Among 11 films that contain tungsten, we look for one with a surface energy of 2.31 J/m², within 0.03 J/m². Each candidate is calculated in turn, using EAM in LAMMPS.

From earlier calculations, the candidates have these values of mean nearest-neighbour distance:

```json
[
  {"candidate": "TiW5(010)", "crystal structure": "Cmmm", "film": "20.2 Å", "mean nearest-neighbour distance (Å)": 2.74},
  {"candidate": "TaW2(10-10)", "crystal structure": "CdI2 type", "film": "3.9 Å", "mean nearest-neighbour distance (Å)": 2.66},
  {"candidate": "Ta2W2Mo(110)", "crystal structure": "I4mm", "film": "9.1 Å", "mean nearest-neighbour distance (Å)": 2.73},
  {"candidate": "TiW2(100)", "crystal structure": "Fmmm", "film": "7.9 Å", "mean nearest-neighbour distance (Å)": 2.71},
  {"candidate": "WMo6(11-20)", "crystal structure": "R-3", "film": "11.7 Å", "mean nearest-neighbour distance (Å)": 2.69},
  {"candidate": "WMo2(010)", "crystal structure": "Fmmm", "film": "11.2 Å", "mean nearest-neighbour distance (Å)": 2.72},
  {"candidate": "TaW(010)", "crystal structure": "Cmm2", "film": "4.6 Å", "mean nearest-neighbour distance (Å)": 2.73},
  {"candidate": "ReW4(0001)", "crystal structure": "R-3m", "film": "9.1 Å", "mean nearest-neighbour distance (Å)": 2.66},
  {"candidate": "TiW3(010)", "crystal structure": "Cmmm", "film": "4.5 Å", "mean nearest-neighbour distance (Å)": 2.73},
  {"candidate": "TaW3Mo(010)", "crystal structure": "Fmm2", "film": "4.5 Å", "mean nearest-neighbour distance (Å)": 2.71},
  {"candidate": "TaW2Mo2(010)", "crystal structure": "Fmm2", "film": "9.1 Å", "mean nearest-neighbour distance (Å)": 2.73}
]
```

The choice is guided by what earlier results show for films that contain tungsten, namely that a larger mean nearest-neighbour distance mostly comes with a lower surface energy.

The search begins with Ta2W2Mo(110), which gives 2.22 J/m². To bring the value up, we pick WMo2(010), whose mean nearest-neighbour distance of 2.72 Å is smaller. This yields 2.31 J/m². Since the result lies within the tolerance, this is the crystal sought and no further candidates need checking.